## The strain along [001] under uniaxial stress at which AlCuRu (Imma) reaches a given volume per atom

The runs below search for the strain along [001] under uniaxial stress that gives AlCuRu (Imma) a volume per atom of 12.822 Å³, allowing 0.004 Å³ either way. They were done with PBEsol in GPAW. The settings covered by the runs are -0.5, 0, +0.5 and +1 %. No other settings can be checked with this data.

The search starts at 0 %, where the result is 12.794 Å³. At this point the value is too low. The search continues on the side given by the fact that stretching a crystal usually gives it more volume, which leads to +0.5 % and a result of 12.822 Å³. That lies close enough to the target of 12.822 Å³, so no further runs are needed.